In this example, the biaxial strain in the (0001) plane is sought at which the in-plane stress of Ag (hcp) reaches 1.3 GPa, within 0.2 GPa. The question is answered by calculations with PBE in VASP. For this question, the settings at which runs can be carried out are -1.5, -0.75, +0.75 and +1.5 %, and no others.

At -1.5 %, the first run gives -2.7 GPa.

A value that is too low has been obtained. As more stretching needs more tensile stress, the next run is made at +0.75 %. This run yields 1.2 GPa. The target is therefore met within the tolerance, and the search ends here after two runs.